The biaxial strain in the (0001) plane at which SiGe3 (P3m1) attains a volume per atom of 22.393 Å³, within 0.050 Å³, is sought through calculations with MACE-MPA-0 in MACE. Results are available solely for -1.5, -0.75, 0, +0.75 and +1.5 %.

The search starts at 0 %, with 22.626 Å³. It is known that stretching a crystal usually gives it more volume. As the value obtained so far is too high, -1.5 % is chosen next and yields 22.110 Å³. A straight line through the last two runs reaches the target at about -0.68 %, and the nearest available setting, -0.75 %, gives 22.366 Å³. The result matches the target of 22.393 Å³ within the tolerance, so the search ends after three runs.